## Tuning the band gap of Ge3SnSe3S (Pm) by pressure

We want the pressure that brings the band gap of Ge3SnSe3S (Pm) to 0.313 eV, give or take 0.020 eV. Calculations with revTPSS, run in VASP 6.6.1, are used to find it. The geometries used here come from an earlier relaxation with rev-vdW-DF2. Runs can only be done at 0, 1, 2 and 4 GPa. Nothing in between is available.

At 0 GPa the calculation returns 0.732 eV. As the opening run used the end-most setting and the result was too high, the search can only go one way from here. 1 GPa gave 0.609 eV. A straight line through the last two runs reaches the target at about 3.4 GPa. The nearest setting available is 4 GPa, which gives 0.308 eV. That is near enough to 0.313 eV. Search finished after three runs.

Table of runs below, listed in the order they were carried out.

```json
[
  {"pressure (GPa)": 0, "band gap (eV)": 0.732},
  {"pressure (GPa)": 1, "band gap (eV)": 0.609},
  {"pressure (GPa)": 4, "band gap (eV)": 0.308}
]
```